Finding a crystal with a chosen band gap among crystals of space group P-43m

Our task is to find, among 10 crystals of space group P-43m, a crystal with a band gap of 1.628 eV, within 0.100 eV. Each candidate gets its own HSE06 calculation in VASP. The structures we start from come out of an earlier relaxation with r2SCAN, not with the method used here.

We start with what we have, the mean atomic mass of every candidate:

| candidate | mean atomic mass (u) |
|---|---|
| In4BiAs3 | 111.6 |
| In4BiSb3 | 129.2 |
| Mg4Te3Se | 69.9 |
| GaIn3P4 | 67.3 |
| In4BiP3 | 95.1 |
| Zn3BeTe4 | 89.4 |
| Si5Ge3 | 44.8 |
| Cu3SbS4 | 55.1 |
| AlB3P4 | 22.9 |
| In4Sb3N | 104.8 |

For crystals of space group P-43m, earlier results tell us something useful: when the mean atomic mass is higher, the band gap is mostly smaller. So we let the mean atomic mass steer the search.

We try Cu3SbS4 first and find 0.000 eV. Too low. We move to a lower mean atomic mass and take AlB3P4, whose mean atomic mass is 22.9 u. It gives 1.721 eV. That is the one we want, so we stop the search after two runs.